## Search among crystals of space group P3m1 for a target transverse speed of sound

Search over 11 crystals of space group P3m1 for a transverse speed of sound of 1.933 km/s, to within 0.060 km/s. Calculations: SevenNet-0 in SevenNet 0.13.0, one crystal at a time.

Candidates with their known mean atomic mass:

<table>
<tr><th>candidate</th><th>mean atomic mass (u)</th></tr>
<tr><td>Zn2CuO3</td><td>40.38</td></tr>
<tr><td>Mg3CdO4</td><td>31.17</td></tr>
<tr><td>CoNiRh</td><td>73.51</td></tr>
<tr><td>Ti3Ta3Si2C4</td><td>65.89</td></tr>
<tr><td>CuAgCl2</td><td>60.58</td></tr>
<tr><td>ZnHgS2</td><td>82.52</td></tr>
<tr><td>CaZn2O3</td><td>36.47</td></tr>
<tr><td>ZnHg2S3</td><td>93.79</td></tr>
<tr><td>Cd3HgSeS3</td><td>89.12</td></tr>
<tr><td>ZnCdO2</td><td>52.45</td></tr>
<tr><td>Al2GaP3</td><td>36.10</td></tr>
</table>

Earlier results for crystals of space group P3m1 show that those with a higher mean atomic mass mostly have a lower transverse speed of sound. Used this to choose the next candidate.

First candidate: Ti3Ta3Si2C4, transverse speed of sound 3.120 km/s. Too high, so next a crystal with a higher mean atomic mass: ZnHg2S3 (mean atomic mass 93.79 u), which gives 1.551 km/s. Linear estimate from the last two results: target near a mean atomic mass of 87.00 u. Closest remaining candidate is Cd3HgSeS3 (89.12 u). Result: 1.588 km/s. Going to a lower mean atomic mass because the value is too low: CoNiRh, mean atomic mass 73.51 u, result 2.677 km/s. A straight line through the last two results puts the target at a mean atomic mass of about 84.17 u. Nearest of those left is ZnHgS2, at 82.52 u, and it gives 1.780 km/s. Search closed without a match. Going by the results so far and the rule used to guide the search, the crystal sought should have a mean atomic mass between 73.51 u and 82.52 u, but none of the untried candidates falls in that range. Closest result: ZnHgS2, at 1.780 km/s.